# Locating a target band gap among crystals that contain nickel

The search covers 10 crystals that contain nickel, with a band gap of 1.24 eV, within 0.05 eV, as the aim. One candidate at a time is calculated with PBE in CP2K 2026.2. The calculations start from structures relaxed earlier with rev-vdW-DF2. The candidates and their known mean atomic mass are these:

```
candidate	mean atomic mass (u)
NiPtO4 (P2/m)	53.0
NiPS3 (C2/m)	37.2
NiPTe3 (C2/m)	94.5
NiSBr (Pmmn)	56.9
NiPO3 (C2/m)	27.5
InNiSi (I4mm)	67.2
NiTe2 (CdI2 type)	104.6
NiPbCl4 (C2/m)	67.9
NiPSe3 (C2/m)	65.3
NiPt3Te4 (R3m)	144.3
```

In crystals that contain nickel, as earlier results show, the band gap mostly falls as the mean atomic mass rises, being smaller where the mean atomic mass is higher, and the choice follows this. The search starts with InNiSi, which gives 0.00 eV. Since the result is too low, NiPO3 is taken next, with its lower mean atomic mass of 27.5 u. It gives 1.22 eV. This is the crystal in question, and no further candidates need be examined.